## Tuning the change in volume per atom of Ga2AsP (R3m) through the pressure

In this example we search for a value of the pressure. At that value, the change in volume per atom of Ga2AsP (R3m) should be -1.25 %, give or take 0.09 %. We use r2SCAN in VASP for every run. Only the following settings can be chosen for a run: 0.5, 1, 1.5 and 2 GPa.

At 1.5 GPa, the first calculation yields -1.79 %. The result is below the target. We do not yet know the direction to move. We try 0.5 GPa and get -0.62 %.

From the last two runs, a linear estimate gives about 1.04 GPa. The nearest available setting is 1 GPa. It yields -1.21 %. The target is reached at 1 GPa. The calculated value there is -1.21 %. We used three runs in total.